To find which of 9 aluminium-doped crystals has a substitution energy of 0.98 eV within 0.10 eV, I calculated the candidates one by one with r2SCAN in the unnamed plane-wave code.

Earlier calculations provide the change in volume per atom for each candidate, as listed in the following table.

```
candidate   crystal structure                      defect  change in volume (%)
HgTe                   P3_221  Al-doped, cell of 24 atoms                  -1.3
WB3                      R-3m  Al-doped, cell of 32 atoms                   3.5
GaCd2AgTe4              I-42m  Al-doped, cell of 32 atoms                   0.0
MnGa2Se4                  I-4  Al-doped, cell of 35 atoms                  -0.5
GeSn2Te4                  P-1  Al-doped, cell of 35 atoms                  -0.6
Hf5Ge3               P6_3/mcm  Al-doped, cell of 32 atoms                   0.4
HfNi2Si2               I4/mmm  Al-doped, cell of 25 atoms                   1.3
TiNiO3                    R-3  Al-doped, cell of 40 atoms                  -0.8
SiGe4SnN8                 I-4  Al-doped, cell of 28 atoms                   0.2
```

To choose among the candidates, I relied on earlier results for aluminium-doped crystals: in these, the substitution energy is mostly higher where the change in volume per atom is larger.

For the first candidate, Al-doped Hf5Ge3, the calculation gives 0.83 eV.

The value is below the target. Moving to a larger change in volume per atom, I calculated Al-doped HfNi2Si2, whose change in volume per atom is 1.3 %, and found 1.01 eV.

That is within the tolerance of the target, and I stopped the search at this crystal.